## Using the pressure to bring the maximum zone-centre phonon frequency without LO shift of SiGe (zinc blende) to a chosen value

We used LAMMPS with Tersoff to work out which pressure gave SiGe (zinc blende) a maximum zone-centre phonon frequency without LO shift of 445.55 cm⁻¹, allowing 2.00 cm⁻¹ either way. Only the settings 0, 2, 4 and 6 GPa are admissible for the calculations.

Our first try was at 2 GPa, which came out at 459.51 cm⁻¹. The value so far was too high. One point could not tell us the direction, so a second run at 4 GPa was needed, and it gave 471.50 cm⁻¹.

The linear estimate from the last two runs put the target at about −0.3 GPa, so we went to 0 GPa, the nearest available setting. That gave 446.53 cm⁻¹. This was close enough to 445.55 cm⁻¹, so no further runs were needed.